## Locating the pressure at which MgSiN2 (I-42d) reaches a target lattice parameter c

Using PBEsol in CP2K, we look for the pressure at which the lattice parameter c of MgSiN2 (I-42d) equals 7.85 Å to within 0.01 Å. The choice is limited to 0, 2.5, 5 and 7.5 GPa. Runs at other settings are not possible.

The first run, at 0 GPa, gives 8.04 Å. The result so far is too high, and pressure usually shortens the lattice parameters. On that basis the search continues with 5 GPa, which returns 7.92 Å. Drawing a straight line through the last two results, we expect the target at about 7.9 GPa. The nearest setting we can use is 7.5 GPa, and it gives 7.85 Å. This meets the target of 7.85 Å within the tolerance, so no further runs are needed.